We have 8 crystals that contain molybdenum and want one with a density of 7.5 g/cm³, within 0.3 g/cm³. The density is calculated for one candidate at a time, with revPBE using VASP 6.6.1. The table below gives the known mean atomic mass of each candidate.

```
candidate     structure  mean atomic mass (u)
TiRe2Mo         Heusler                   129
MoSi               Cmmm                    62
PtMoSi     half-Heusler                   106
TaMo          CsCl type                   138
PdMoSi     half-Heusler                    77
NiMoSi     half-Heusler                    61
Mg2MoN2F          P-6m2                    32
IrMoSi     half-Heusler                   105
```

Since earlier results for crystals that contain molybdenum show that a higher mean atomic mass mostly goes with a higher density, we can use the mean atomic mass to guide the choice. First we calculate IrMoSi and obtain 10.4 g/cm³. This is too high, so a crystal with a lower mean atomic mass comes next: PdMoSi, with 77 u. It gives 7.3 g/cm³. For PdMoSi we obtain 7.3 g/cm³, which meets the target. In total the search needed two runs.